The aim here is to find the pressure at which CoGe (P2_13) has a density of 9.20 g/cm³, give or take 0.02 g/cm³. Each run uses r2SCAN in VASP. Runs can be done only at 0, 2, 4, 6 and 8 GPa, and at no other settings.

Run one is at 0 GPa and comes out at 9.10 g/cm³. So far the result is too low, and pressure raises the density. That points to 4 GPa, and the run there gives 9.30 g/cm³. The last two runs, joined by a straight line, suggest about 2.0 GPa. At 2 GPa, the nearest setting on offer, the result is 9.20 g/cm³. That is within tolerance of the target, so the search stops here after three runs.